### The Debye temperature of crystals of space group P6/mmm and the choice of a crystal

Among 10 crystals of space group P6/mmm, we look for one whose Debye temperature is 620.01 K, to within 30.00 K. Each candidate is calculated in turn with PET-OMat-S, using UPET 0.3.1. For every candidate the mean atomic mass is already known, and the table below lists it.

```
candidate  mean atomic mass (u)
LaRu3Sn2                  113.3
LaCu2                      88.7
ZrTi3B8                    26.8
VB2                        24.2
NbB2                       38.2
TiCo6Si6                   43.8
HfMn6Ga6                   71.3
SrTiGa4                    69.1
LaYGa4Rh6                  93.7
YMn2Al3                    46.6
```

The choice is guided by what earlier results show for crystals of space group P6/mmm: a higher mean atomic mass usually comes with a lower Debye temperature.

We begin with VB2 and obtain 1111.93 K. Too high. Following the rule of thumb, we choose SrTiGa4, whose mean atomic mass of 69.1 u is higher, and find 290.09 K. The two latest results, taken on a straight line, point to a mean atomic mass of roughly 51.1 u. We choose YMn2Al3, whose mean atomic mass of 46.6 u is the nearest remaining, and obtain 443.72 K. The result lies below the target. We therefore turn to a crystal with a lower mean atomic mass, namely ZrTi3B8 (26.8 u), and obtain 1078.78 K. Joining the last two results by a straight line, we expect the target at a mean atomic mass of about 41.1 u. Among those left, TiCo6Si6 (43.8 u) is nearest and gives 664.50 K. The search therefore finishes without finding the crystal it was meant to find. From the values obtained and the rule behind the choice of candidates, one expects that crystal to have a mean atomic mass in the range from 43.8 u to 46.6 u. The candidates still untried all lie outside this range. The closest value seen so far is 664.50 K, obtained for TiCo6Si6.